**Identifying a crystal with the required volume per atom among crystals that contain aluminium**

The aim is to identify which of 16 crystals that contain aluminium has a volume per atom of 18.99 Å³, within 0.60 Å³. The volume per atom is calculated for one candidate at a time, using MACE-MPA-0 in MACE 0.3.16. Each candidate is listed below together with its mean atomic mass, which is already known.

```
candidate               mean atomic mass (u)
La2AlPtSi2 (Imm2)                      92.68
Al2GaInP4 (R3m)                        45.30
TiAl2BiO6 (R32)                        40.68
KAlGeO4 (P31c)                         28.96
Al2CS (P-4m2)                          24.51
TiAl3Ni2 (P-3m1)                       41.03
AlGa7Sb2P6 (Pm)                        59.03
Al4CoNi3Si4 (Cm)                       37.94
Al5Ag (P2/m)                           40.46
Al7Si7Ge2 (P3m1)                       33.17
ScAl2As3 (P-6m2)                       53.95
AlGaAg2Se4 (I-4)                       78.54
Al2Ga2In4Sb3As5 (Amm2)                 87.04
AlGaAsP (Pmm2)                         50.65
GaAlN2 (Pmmn)                          31.18
TiAl2Co (Heusler)                      40.19
```

Previous calculations on crystals that contain aluminium show a tendency for the volume per atom to be larger when the mean atomic mass is higher. This tendency informs the choice of the next candidate. The search begins with KAlGeO4. Its volume per atom is calculated to be 16.10 Å³. Being below the target, this result points to a crystal with a higher mean atomic mass. TiAl2Co, whose mean atomic mass is 40.19 u, gives 13.73 Å³. Contrary to expectation, the result for TiAl2Co is further from the target. The mean atomic mass alone does not account for the behaviour, and the search continues. Being below the target, this result points to a crystal with a higher mean atomic mass. ScAl2As3, whose mean atomic mass is 53.95 u, gives 19.10 Å³. This crystal is therefore the one sought, and the search ends after three runs.